The volume per atom of HfSnO4 (P2_1/c) depends on the strain along [001] under uniaxial stress, and SevenNet-l3i5 runs in SevenNet 0.13.0 are used to find where it reaches 12.75 Å³, within 0.01 Å³. Only the settings 0, +1, +2 and +3 % are supported for runs.

The first run, at 0 %, gives 12.68 Å³. It is known that stretching a crystal usually gives it more volume. As the value so far is too low, +2 % is the appropriate next setting. It yields 12.76 Å³. The result matches the target 12.75 Å³ within the tolerance, so no further runs are needed. By interpolation, the setting for exactly 12.75 Å³ is about +1.75 %.